Among 15 sheets that contain tellurium, I am looking for one with an electron affinity of 5.2 eV, within 0.1 eV. I calculate the electron affinity one candidate at a time with rev-vdW-DF2 in Quantum ESPRESSO 7.5. The table below gives the band gap of each candidate, as known from earlier calculations.

| candidate | form | band gap (eV) |
|---|---|---|
| Ga5InTe6 | single layer | 1.3 |
| CdMoTeO6 | single layer | 3.2 |
| PbBi2Te4 | 2 layers | 0.6 |
| Sb4Te5Se | 2 layers | 0.3 |
| AlTe | single layer | 1.9 |
| Sn2BiSb3Te8 | 2 layers | 0.4 |
| Bi3SbTe6 | single layer | 0.9 |
| Sc2Te2Se | 2 layers | 0.2 |
| HgPbTe2 | single layer | 0.5 |
| InSiTe3 | 2 layers | 0.5 |
| Sb4Te3Se3 | single layer | 0.3 |
| GeSnTe2 | single layer | 0.7 |
| PbPTe3 | 2 layers | 0.9 |
| WTe2 | turned 180°, Te over Te | 1.1 |
| WMoTe2Se2 | single layer | 1.3 |

Earlier results for sheets that contain tellurium indicate that the electron affinity tends to be smaller when the band gap is larger, so I chose candidates with this in mind.

Starting with Sb4Te5Se, I get 4.6 eV for the electron affinity.

Since the result is too low, I moved to Sc2Te2Se, whose band gap is smaller at 0.2 eV. The result is 5.2 eV.

This is the crystal I was looking for, so the search ends after two runs.